For Sc5Al2P7 (C2/m), the biaxial strain in the (010) plane is varied until the mean nearest-neighbour distance comes to 2.567 Å within 0.002 Å. Runs use UPET 0.3.1 with PET-OMAD-S. Each run must use one of the following settings: -2, -1, 0, +1 and +2 %.

Starting at 0 %, the result is 2.554 Å. The value is too low, and stretching a crystal usually moves its atoms apart. The next setting is therefore +1 %, with a result of 2.568 Å. This is within the tolerance, so the search ends.